This search aims to find the pressure at which AlPt (P2_13) attains a density of 13.14 g/cm³, to within 0.04 g/cm³, using SevenNet-l3i5 calculations in SevenNet 0.13.0. Runs were possible at 0, 3, 6, 9 and 12 GPa and at no other settings, which limits the question to these points.

The search opens with a run at 0 GPa, which gives 12.40 g/cm³.

The value so far was too low. Because pressure raises the density, the next run used 3 GPa, which gave 12.60 g/cm³.

A straight line through the last two runs reaches the target at about 11.1 GPa. The nearest available setting is 12 GPa, which gives 13.13 g/cm³.

The value is therefore acceptable, and the search concludes after three runs in total.

The table below lists every run described above, in the order in which it was made.

```
pressure (GPa)  density (g/cm³)
0                         12.40
3                         12.60
12                        13.13
```